### Search of crystals of space group Pm-3n for a crystal of given volume per atom

Question: which of 9 crystals of space group Pm-3n reaches a volume per atom of 15.535 Å³, within 0.100 Å³? I compute candidates one by one using PBEsol in GPAW 26.7.0.

Each candidate's mean atomic mass is known in advance. The table gives it.

```
candidate  mean atomic mass (u)
Nb3Pb                    121.48
Ta3Si                    142.73
Ti3Ge                     54.06
TaMo3                    117.20
Ti3Cu                     51.79
V3Pb                      90.01
Zr3Hg                    118.57
Ti3Au                     85.14
Ta3Pb                    187.51
```

Guide for the choice: in earlier results for crystals of space group Pm-3n, crystals with a higher mean atomic mass have mostly had a larger volume per atom.

I start with Ta3Pb, which gives 18.719 Å³.

The result is above the target. Next is Nb3Pb, whose mean atomic mass is lower at 121.48 u. It gives 18.598 Å³.

That is too high, so I turn to a crystal with a lower mean atomic mass: Ti3Ge, at 54.06 u. It gives 15.499 Å³.

The result is close enough to 15.535 Å³. I take this crystal as the answer.